Our target is a volume per atom of 17.69 Å³ for Ga2Pt (antifluorite), with a tolerance of 0.03 Å³. The quantity to vary is the share of Ga replaced by Al. Calculations are done with MACE-MPA-0 in MACE. Runs are possible only at the settings 0, 12.5, 50, 75 and 100 %.

A first calculation at 12.5 % yields 17.98 Å³. This is too high. One run alone does not tell us which way to go, so we try 75 %. It gives 17.55 Å³. We draw a straight line through the last two results. It meets the target near 55 %. We run at 50 %, the closest setting, and get 17.68 Å³. The result agrees with the target 17.69 Å³ within the tolerance. We stop after three runs.